Matching a required elastic constant C44 within a set of crystals of space group P-4m2

Calculations with PET-OMat-S in UPET 0.3.1 were run one candidate at a time to find which of 8 crystals of space group P-4m2 gives an elastic constant C44 of 56.32 GPa within 1.00 GPa.

The table below records the volume per atom of each candidate, as obtained in earlier calculations.

```
candidate   volume per atom (Å³)
GaInP2                      23.6
NbSiC2                      12.5
GaInAs2                     26.7
LiNd2AgSb4                  25.8
GaInSb2                     33.2
Mn3Fe3Pt2                   12.9
Zr3WO8                      11.2
MnHgS2                      24.3
```

For crystals of space group P-4m2, earlier results indicated that the elastic constant C44 was mostly lower where the volume per atom was larger. The search made use of this.

The initial candidate, NbSiC2, yielded an elastic constant C44 of 31.30 GPa. With the result too low, the search moved to a smaller volume per atom: Zr3WO8 (11.2 Å³), which gave 56.92 GPa. This crystal matched the requirement, and the search ended after two runs.